The aim is to identify the pressure for which the mean nearest-neighbour distance of BaTi2PbO6 (Fm-3m) equals 2.087 Å to within 0.003 Å. This is addressed by calculations with Quantum ESPRESSO 7.5 at the PBEsol level. The settings accessible to the calculations are restricted to 0, 4, 8, 12 and 16 GPa.

The initial run is performed at 0 GPa and gives 2.139 Å. The last value was found to be too high. This points to the side of 8 GPa, because pressure usually brings the atoms closer together, and a value of 2.111 Å was obtained with that setting. The straight line through the two latest values crosses the target at roughly 14.9 GPa. Accordingly, 16 GPa is chosen as the nearest available setting, and 2.087 Å is obtained. This result meets the target within the tolerance. The search was accordingly concluded, three runs having been made in all.